Finding the biaxial strain in the (0001) plane that gives YAl3Ga2N6 (P3m1) a chosen density

We look for the biaxial strain in the (0001) plane that brings the density of YAl3Ga2N6 (P3m1) to 5.99 g/cm³ within 0.02 g/cm³, calculating with PBEsol in VASP. The possible settings for a run are limited to -3.6, -2.4, -1.2 and 0 %, so the answer has to be found among these values.

Run 1 is made at 0 %. It gives 5.64 g/cm³. The value so far is too low. Since stretching a crystal usually lowers its density, the next run moves to -1.2 %, which gives 5.76 g/cm³.

Assuming a straight-line dependence through the last two runs, the target would be met at about -3.5 %. At -3.6 %, the nearest available setting, the result is 6.00 g/cm³. With this the target of 5.99 g/cm³ is met within the tolerance, and the search is complete.